**The strain along [111] under uniaxial stress at which Li2CuSb (F-43m) attains a prescribed transverse strain**

This section seeks the strain along [111] under uniaxial stress for which Li2CuSb (F-43m) attains a transverse strain of 0.196 %, allowing a deviation of 0.020 %. The transverse strain is calculated with PBEsol using VASP 6.6.1. Runs were possible at -2, -1, +1 and +2 % only, and the discussion below is confined to these settings.

A first run is made at -1 %, yielding 0.098 %.

At -2 %, the calculation gives 0.195 %. This setting was selected because the preceding value was too low and because a crystal that is stretched in one direction usually shrinks across it. The deviation from the target is within the tolerance. The search is accordingly complete after two runs.